### Search among crystals that contain iron for a wanted net spin moment per atom

Among 12 crystals that contain iron, one with a net spin moment per atom of 0.39 μB to within 0.05 μB was sought. Candidates were calculated one at a time with PBEsol in FLEUR MaX-R8.1. Structural relaxation had been carried out separately with r2SCAN, prior to the calculations reported here. Listed below is the density of states near the Fermi level for each candidate, as known from earlier calculations.

| candidate | structure | DOS within 0.2 eV of the Fermi level (states/eV per atom) |
|---|---|---|
| Fe2CoPb | F-43m | 0.86 |
| MnFe2NiPt2 | P4/mmm | 0.91 |
| Fe2CoGe | F-43m | 0.53 |
| Ba2TaFeO6 | P4/mmm | 0.24 |
| ZnFeCo2 | Heusler | 0.77 |
| Al2FeCo4W | R-3m | 0.81 |
| MnFeNi3Pd3 | Pmmm | 0.69 |
| Sr2FeRuO6 | Fm-3m | 0.57 |
| BiFeO3 | cubic perovskite | 0.52 |
| FeO | rock salt | 0.64 |
| Fe2IrSn | F-43m | 0.61 |
| MnFePt6 | P4/mmm | 0.81 |

Among crystals that contain iron, a higher density of states near the Fermi level has mostly gone with a larger net spin moment per atom in earlier results, and the choice of candidates follows this trend. The first candidate is MnFePt6, with a calculated net spin moment per atom of 1.09 μB. Too high. A crystal with a lower density of states near the Fermi level is chosen, BiFeO3 (0.52 states/eV per atom), and gives 0.60 μB. As the value is above the target, Ba2TaFeO6 is chosen next for its lower density of states near the Fermi level of 0.24 states/eV per atom, and it gives 0.41 μB. Hence this crystal is the one being looked for, and no further candidates need to be examined.